## Which of the crystals of space group I4/mcm reaches the wanted effective electron mass

Which of 9 crystals of space group I4/mcm reaches an effective electron mass of 0.360 mₑ, within 0.040 mₑ? To answer this, the effective electron mass is computed with r2SCAN in VASP for one candidate at a time. Each candidate's minimum direct gap has been calculated before, and the table below summarizes these results.

| candidate | minimum direct gap (eV) |
|---|---|
| KHF2 | 8.1 |
| GaInO3 | 1.0 |
| TlPbBr3 | 2.4 |
| SrSnO3 | 2.5 |
| ZrZnO3 | 1.1 |
| KInTe2 | 1.6 |
| KClF4 | 4.0 |
| AlInO3 | 1.3 |
| ScAlO3 | 3.2 |

For crystals of space group I4/mcm, a larger minimum direct gap has mostly been found together with a larger effective electron mass in earlier results. The search uses this to decide which candidate to calculate next.

The first candidate is TlPbBr3, whose effective electron mass comes out as 0.246 mₑ. Since the result lies below the target, a crystal with a larger minimum direct gap is taken next: SrSnO3, at 2.5 eV, which gives 0.300 mₑ. With the last result too low, ScAlO3 is chosen next for its larger minimum direct gap of 3.2 eV. Its calculation gives 1.168 mₑ. The search ends here without a match. Taken together, the results so far and the rule that guided the search place the wanted crystal at a minimum direct gap between 2.5 eV and 3.2 eV, yet none of the untried candidates falls in that range. The closest result came from SrSnO3, at 0.300 mₑ.